This page tracks a search through 12 crystals of space group C2/m for a Young's modulus of 391 GPa within 10 GPa, with each candidate calculated separately in UPET 0.3.1 at the PET-OMat-S level.

From previous calculations we already know the volume per atom of each candidate. These values are listed here.

| candidate | volume per atom (Å³) |
|---|---|
| Ti5C2N3 | 9.8 |
| ZrTi2CrC4 | 10.5 |
| Hf2TiVO8 | 11.6 |
| Sc4AlN5 | 11.0 |
| W5Mo3N8 | 10.2 |
| CoAgAu2 | 16.4 |
| Ni4WMo | 12.3 |
| Nb3CN2 | 11.3 |
| TaNbMo2 | 16.9 |
| Ge6Te2Se3S | 24.1 |
| WSi3O8 | 9.0 |
| VNi4Mo | 11.9 |

Since earlier results for crystals of space group C2/m show that those with a larger volume per atom mostly have a lower Young's modulus, we let the volume per atom guide which candidate comes next.

For CoAgAu2, the first candidate, the calculation yields 71 GPa. Because the result is too low, we choose WSi3O8 next, whose volume per atom of 9.0 Å³ is smaller. Its value is 392 GPa. This crystal therefore fulfils the search, which ends after two runs.